### Which share of N replaced by P brings GaAl3N4 (P6_3mc) to the wanted volume per atom

Here is how I looked for the share of N replaced by P that brings the volume per atom of GaAl3N4 (P6_3mc) to 21.051 Å³, within 0.500 Å³. All runs used PBE in VASP 6.6.1. Keep in mind that the calculations can only be done at 0, 25, 50, 87.5 and 100 %.

The run at 25 % came first, with 13.055 Å³. The value was below the target, so I added a run at 50 % to see the direction. That gave 15.262 Å³.

The step was in the right direction but too short, so the next run was at 87.5 %, giving 19.314 Å³. That went the right way but not far enough, so I went further, to 100 %. It gave 20.871 Å³. With that, the target of 21.051 Å³ is met within the tolerance, and the search is done.